## The pressure required for a target mean nearest-neighbour distance of Ca2LiLaTi4O12 (I4/mmm)

Calculations with LDA in VASP are used to find the pressure that brings the mean nearest-neighbour distance of Ca2LiLaTi4O12 (I4/mmm) to 2.0465 Å, within 0.0020 Å. Calculations are available only at the following settings: 0, 4, 8 and 16 GPa.

The run at 16 GPa comes first and gives 2.0157 Å.
Because pressure usually brings the atoms closer together and the value so far is too low, 8 GPa is the setting to try next. It gives 2.0355 Å.
By a linear estimate, the target lies at about 3.6 GPa. The next run uses the nearest available setting, 4 GPa, and gives 2.0461 Å.
The result meets the target of 2.0465 Å within the tolerance, so no further run is needed. The search took three runs.